## Biaxial strain in the (001) plane as a handle on the volume per atom of BaTiO3 (cubic perovskite)

Let's find, for BaTiO3 (cubic perovskite), the biaxial strain in the (001) plane at which the volume per atom is 12.34 Å³, allowing 0.03 Å³ either way. The calculations are done with PBEsol in VASP. Our options for the calculation are -1.2, 0, +1.2 and +2.4 %. Any answer has to be one of these.

Starting with 0 %, the result is 12.53 Å³. Here is the reasoning. The value is too high, and stretching a crystal usually gives it more volume. Following that, we pick −1.2 % and get 12.34 Å³. That is within the tolerance, so we stop.